Consider SiO2 (P6_422). Calculations with r2SCAN+rVV10 in VASP 6.6.1 are used to find the biaxial strain in the (0001) plane at which its volume per atom equals 13.32 Å³, to within 0.01 Å³. Only the settings -2.4, -1.6, -0.8 and 0 % are open to calculation, so the search proceeds over this list alone.

Our first run is made at 0 %, and it gives 13.61 Å³. At this stage the value is too high. It is known that stretching a crystal usually gives it more volume, and so the setting -0.8 % should bring the value closer to the target. The run gives 13.52 Å³. A straight line through the last two runs reaches the target at about -2.58 %. The nearest available setting is -2.4 %, and it gives 13.32 Å³. This falls within the tolerance, and with it the search ends after three runs in all.